This brief records a search for the biaxial strain in the (0001) plane that brings the minimum direct gap of AlGaIn2O6 (R3) to 2.303 eV, to within 0.020 eV, using PBEsol as implemented in VASP. Results can be obtained at -2, -1, 0, +1 and +2 %. Intermediate or additional settings are not available.

The search begins at -1 %, which gives 2.237 eV.

Since the value is too low and the direction is not yet known, 0 % is tried next. The result is 2.148 eV.

The straight line through the previous two results meets the target at about -1.7 %. Taking the nearest available setting, -2 %, the value obtained is 2.310 eV.

The target is thereby reached within the tolerance, which ends the search after a total of three runs.